We determine, with PBEsol calculations in VASP, the strain along [001] under uniaxial stress that brings the density of BaNi2SbAs (I4mm) to 7.05 g/cm³ within 0.01 g/cm³. Calculations are available only at 0, +1.5, +3 and +4.5 %.

The first run, at 0 %, gives 7.16 g/cm³. The value so far is too high. Since stretching a crystal usually lowers its density, the next setting is +1.5 %, which gives 7.12 g/cm³. Drawing a straight line through the last two results gives about +4.1 % for the target. We use +4.5 %, the nearest available setting, and obtain 7.05 g/cm³. The target value 7.05 g/cm³ is reached within the tolerance, which ends the search.